**Mean nearest-neighbour distance of GaIn5As6 (Cm) as a function of share of As replaced by Sb**

The question is which share of As replaced by Sb brings the mean nearest-neighbour distance of GaIn5As6 (Cm) to 2.6160 Å, with a tolerance of 0.0070 Å. It is answered with AM05 calculations in SIESTA. No runs can be made at settings other than 0, 16.7, 50, 83.3 and 100 %.

A first run at 100 % yields 2.7856 Å. The first run used the setting at one end of the range. Its value was too high. Only settings on one side are left, so 83.3 % is next. It gives 2.7418 Å. A linear estimate based on the last two runs gives roughly 35 %. The next run uses 50 %, nearest to that, and yields 2.6569 Å. The change was in the right direction but too small. A run further on, at 16.7 %, gives 2.6129 Å. This run is within the tolerance. No further settings are tried. An interpolation between the runs puts the exact value of 2.6160 Å at about 19.0 %.